The aim is to find the pressure at which ZnHgS2 (P3m1) has a lattice parameter c of 6.3806 Å, to within 0.0030 Å. Each run uses Stillinger-Weber in LAMMPS. Calculations are available only at 0, 1, 2 and 3 GPa.

The search begins at 0 GPa, which gives 6.4414 Å.

The value so far is too high. Since pressure usually shortens the lattice parameters, the next setting is 2 GPa. It gives 6.3975 Å.

The last two runs, joined by a straight line, meet the target near 2.8 GPa. Of the available settings, 3 GPa is closest. It gives 6.3826 Å.

This meets the tolerance. The search is complete.